Choosing the biaxial strain in the (001) plane for a wanted density of FeNi3B3 (Cc)

Question: at which biaxial strain in the (001) plane does the density of FeNi3B3 (Cc) reach 7.225 g/cm³, within 0.010 g/cm³? Calculations with PBE in VASP answer it. Calculations can be done at -1.6, -0.8, 0, +0.8 and +1.6 % and at no other settings.

Starting at 0 % gives 7.348 g/cm³. Stretching a crystal usually lowers its density. With the current value too high, the next setting is +1.6 %, which yields 7.219 g/cm³. The result is within tolerance, which ends the search after two runs. An interpolation between runs gives about +1.526 % for exactly 7.225 g/cm³.